**MoTe2 (P6_3/mmc): setting the volume per atom by uniaxial strain along z**

The question is which uniaxial strain along z brings the volume per atom of MoTe2 (P6_3/mmc) to 23.6 Å³, within 0.1 Å³. Calculations with PBE+D3(BJ) in the unnamed code answer it. Runs are possible only at -3, -2.4, -1.2, -0.6 and 0 %.

Starting at 0 % yields 24.2 Å³.

The value so far is too high. It is known that stretching a crystal usually gives it more volume. This points to -0.6 %. The run there gave 24.0 Å³.

The last step helped but fell short. At -2.4 %, further along, the result is 23.6 Å³.

This is close enough to 23.6 Å³. The search is complete.